# Selecting from crystals that contain germanium by effective hole mass

Among 15 crystals that contain germanium, I searched for one whose effective hole mass is 0.60 mₑ to within 0.10 mₑ. Each candidate was calculated separately with PBEsol in VASP 6.6.1.

Earlier calculations provide the band gap for all candidates. I list them here.

```json
[
  {"candidate": "Rb2Ge2I3Br3", "structure": "Cm", "band gap (eV)": 0.446},
  {"candidate": "Si3GeO8", "structure": "P2/m", "band gap (eV)": 3.838},
  {"candidate": "HfPdGe", "structure": "half-Heusler", "band gap (eV)": 0.600},
  {"candidate": "ZrSiGeSnO8", "structure": "Pmmm", "band gap (eV)": 1.245},
  {"candidate": "Na3Cr3GeO8", "structure": "P2/m", "band gap (eV)": 1.498},
  {"candidate": "SiGeSn2O8", "structure": "P3", "band gap (eV)": 2.670},
  {"candidate": "CsGeI3", "structure": "R3m", "band gap (eV)": 0.381},
  {"candidate": "Si2Ge3PbN8", "structure": "C2", "band gap (eV)": 1.300},
  {"candidate": "CdGePbSe4", "structure": "I-4", "band gap (eV)": 1.265},
  {"candidate": "Ti4NiPt3Ge4", "structure": "R3m", "band gap (eV)": 0.832},
  {"candidate": "Ba3Al3SiGe2H3", "structure": "R3", "band gap (eV)": 0.646},
  {"candidate": "Hf3Si2Ge2SnO16", "structure": "Pmm2", "band gap (eV)": 1.743},
  {"candidate": "Zn2GeSnN4", "structure": "Pc", "band gap (eV)": 0.779},
  {"candidate": "Ge2Se3S", "structure": "C2", "band gap (eV)": 1.446},
  {"candidate": "MgTi2GeO6", "structure": "R3", "band gap (eV)": 1.536}
]
```

Among crystals that contain germanium, earlier results indicate that a larger band gap usually comes with a larger effective hole mass. This tells me which candidate to try.

Starting candidate: SiGeSn2O8, result 3.25 mₑ. Since the value exceeds the target, I took ZrSiGeSnO8, whose band gap is smaller at 1.245 eV. The result was 2.09 mₑ. To bring the value down, I picked Rb2Ge2I3Br3, with a smaller band gap (0.446 eV), and got 0.05 mₑ. The two latest results, joined by a straight line, point to a band gap of roughly 0.661 eV. I chose Ba3Al3SiGe2H3, whose band gap of 0.646 eV is closest, and got 0.66 mₑ. This crystal is the one I was looking for.